Matching a wanted volume per atom among crystals that contain lanthanum

The goal is a crystal with a volume per atom of 13.7 Å³, within 0.2 Å³, from a pool of 10 crystals that contain lanthanum. Calculations with PBEsol, run in Quantum ESPRESSO, check the candidates one by one. The following table lists the known mean atomic mass of each candidate.

| candidate | structure | mean atomic mass (u) |
|---|---|---|
| LaAlO3 | P-6m2 | 42.8 |
| La2ScS3 | Immm | 69.8 |
| LaNi2Si | R-3m | 71.1 |
| LaPd3 | Cu3Au type | 114.5 |
| LaOF | P4/nmm | 58.0 |
| Ba2LaCu3O7 | Pmmm | 55.1 |
| LaCu2Si2 | I4/mmm | 64.4 |
| KLaZr2O6 | Fm-3m | 45.6 |
| La2B4BrClO8 | P1 | 35.3 |
| KLaTi2O6 | Fm-3m | 37.0 |

The search is guided by earlier results for crystals that contain lanthanum, in which a higher mean atomic mass usually came with a larger volume per atom.

Calculated first, KLaTi2O6 yields a volume per atom of 11.7 Å³.

The value falls short, which calls for a higher mean atomic mass. Next comes Ba2LaCu3O7, with 55.1 u, and it yields 13.5 Å³.

This crystal meets the target, and the search stops here.